### Tuning the mean nearest-neighbour distance of HfSe2 (CdI2 type) by pressure

For HfSe2 (CdI2 type), the mean nearest-neighbour distance should reach 2.651 Å, give or take 0.001 Å. The setting varied is the pressure, and each run uses r2SCAN+D3(BJ) in the unnamed code. Runs are available only at the following settings: 0, 1, 2, 3 and 4 GPa.

The first run, at 0 GPa, gives 2.667 Å.

So far the result is too high. It is known that pressure usually brings the atoms closer together, which points the search toward 2 GPa. That run gives 2.653 Å.

That moved in the right direction, though not far enough. The next run, at 3 GPa, gives 2.647 Å.

Here the search runs out of settings. The result for 2 GPa and the result for 3 GPa sit on either side of 2.651 Å, but neither is within the tolerance. Of the two, 2 GPa comes closest with 2.653 Å. Joining the two results with a straight line reaches 2.651 Å near 2.3 GPa.

For reference, here are all the runs described above, in the order they were carried out.

<table>
<tr><th>pressure (GPa)</th><th>mean nearest-neighbour distance (Å)</th></tr>
<tr><td>0</td><td>2.667</td></tr>
<tr><td>2</td><td>2.653</td></tr>
<tr><td>3</td><td>2.647</td></tr>
</table>